At which share of F replaced by Cl does the lattice parameter a of NaF (rock salt) come to 4.67 Å, to within 0.05 Å? We answer this question with PBE calculations in VASP. The search is restricted to the settings at which runs can be performed, namely 0, 25, 50, 75 and 100 %.

The calculation at 100 %, our starting point, gives 5.69 Å. The first run was made at the extreme setting, and the value obtained is too high. Only settings on one side remain, so 50 % is taken next. It gives 5.31 Å. The last step went in the right direction but not far enough, so we go further, to 25 %. This gives 5.05 Å. We have moved the right way but have not yet gone far enough. A run at 0 % gives 4.70 Å. The result therefore meets the target within the tolerance. In total, four runs were needed.